At which biaxial strain in the (001) plane does the volume per atom of Mg2Zn5CdO8 (Cm) reach 12.32 Å³, within 0.01 Å³? Calculations with r2SCAN in VASP answer this. The choice is limited to -1, -0.5, 0, +0.5 and +1 %, since runs are possible only there.

A first run at 0 % yields 12.37 Å³. -0.5 % comes next and gives 12.32 Å³. It was chosen because the value so far is too high and stretching a crystal usually gives it more volume. The result is within the tolerance, and no further run is needed.